## Determination of the pressure at which Zr2Hf3N5 (R-3m) attains a prescribed lattice parameter c

For Zr2Hf3N5 (R-3m), the pressure is sought at which the lattice parameter c equals 38.69 Å within a tolerance of 0.03 Å. The calculations are done with PBEsol in VASP. Only the settings 0, 4, 8 and 12 GPa are available for the runs.

The search begins at 8 GPa, where the result is 38.83 Å. The current value is too high. It is known that pressure usually shortens the lattice parameters, so the search continues with 12 GPa, which yields 38.67 Å. The result agrees with the target of 38.69 Å within the tolerance, so the search is complete after two runs.